Here is a search problem. Which of these 13 crystals of space group P4/mmm has a net spin moment per atom of 0.51 μB to within 0.07 μB? We answer it with Quantum ESPRESSO 7.5 at the PBE level, one candidate after another. We start from the density of states near the Fermi level of the candidates, which earlier calculations provide:

| candidate | DOS within 0.2 eV of the Fermi level (states/eV per atom) |
|---|---|
| BaTi3O6 | 0.37 |
| La2VCrO6 | 0.30 |
| Y2TiCoO6 | 0.18 |
| NaLaRu2O6 | 0.69 |
| Mn6Hg2CN | 0.65 |
| Sr2MnCrO6 | 0.42 |
| MnFe3 | 1.13 |
| Mn3Zn2Al | 0.72 |
| LaV2AgO6 | 0.27 |
| ZnFeO2 | 0.46 |
| Al2CoCu | 0.39 |
| Mn2NiAg | 0.64 |
| VCdSO2 | 0.30 |

Earlier results for crystals of space group P4/mmm show that those with a higher density of states near the Fermi level mostly have a larger net spin moment per atom. We use this to guide the choice.

Our first calculation is for Mn6Hg2CN, and it gives a net spin moment per atom of 1.87 μB. Since the result exceeds the target, the next candidate has a lower density of states near the Fermi level. This is Y2TiCoO6 (0.18 states/eV per atom), which gives 0.06 μB. Being below the target, the result points to a higher density of states near the Fermi level. For VCdSO2 (density of states near the Fermi level 0.30 states/eV per atom), the calculation gave 0.17 μB. Since the result is too low, Sr2MnCrO6 comes next. Its density of states near the Fermi level of 0.42 states/eV per atom is higher. The calculation gives 0.50 μB. That matches the target of 0.51 μB, so the search ends with this crystal.